Screening crystals of space group R-3m by maximum zone-centre phonon frequency without LO shift

I looked for a crystal among 11 crystals of space group R-3m with a maximum zone-centre phonon frequency without LO shift of 376 cm⁻¹ within 20 cm⁻¹, calculating one candidate at a time with PET-OMAD-S+D3(BJ) in UPET 0.3.1.

Previous calculations provide the mean nearest-neighbour distance for all candidates, as follows:

<table>
<tr><th>candidate</th><th>mean nearest-neighbour distance (Å)</th></tr>
<tr><td>LiScS2</td><td>2.537</td></tr>
<tr><td>Sb2S3</td><td>2.679</td></tr>
<tr><td>Sc3In2N5</td><td>2.243</td></tr>
<tr><td>ScAl2GaN4</td><td>2.065</td></tr>
<tr><td>Y2ScGaN4</td><td>2.258</td></tr>
<tr><td>As2Te2Se</td><td>2.776</td></tr>
<tr><td>YInN2</td><td>2.353</td></tr>
<tr><td>Sb2Te2Se</td><td>2.955</td></tr>
<tr><td>Sc6GaN7</td><td>2.191</td></tr>
<tr><td>Sc5Al2N7</td><td>2.147</td></tr>
<tr><td>Hf3Ge3N8</td><td>1.957</td></tr>
</table>

Earlier results for crystals of space group R-3m point to a rule that holds for most of them: a larger mean nearest-neighbour distance goes with a lower maximum zone-centre phonon frequency without LO shift. The candidates were picked on that basis.

1. For Sb2Te2Se, the first candidate, the result is 176 cm⁻¹.
2. The value is too low, so a smaller mean nearest-neighbour distance is needed. Sb2S3, at 2.679 Å, gives 293 cm⁻¹.
3. The linear estimate from the last two results is a mean nearest-neighbour distance of about 2.483 Å. The closest remaining candidate is LiScS2, at 2.537 Å, giving 377 cm⁻¹.

That meets the target of 376 cm⁻¹, and the search stops after three runs.